### Finding the biaxial strain in the (010) plane that gives YSc6N7 (C2/m) a chosen mean nearest-neighbour distance

The question is at which biaxial strain in the (010) plane the mean nearest-neighbour distance of YSc6N7 (C2/m) reaches 2.2266 Å, within 0.0020 Å. Calculations with TPSS in VASP 6.6.1 answer it. Values can be obtained at -2, -1, 0, +1 and +2 %, but not in between.

The search starts at +2 %. This gives 2.2614 Å. The next run uses +1 % and gives 2.2528 Å. This choice follows from the last result, which was too high, and from the fact that stretching a crystal usually moves its atoms apart. A linear estimate from the last two runs puts the target near -2.0 %. The closest available setting is -2 %, which gives 2.2117 Å. A straight line through the last two runs reaches the target at about -0.9 %. The nearest setting available is -1 %. It gives 2.2266 Å. This meets the target of 2.2266 Å within the tolerance. The search is complete.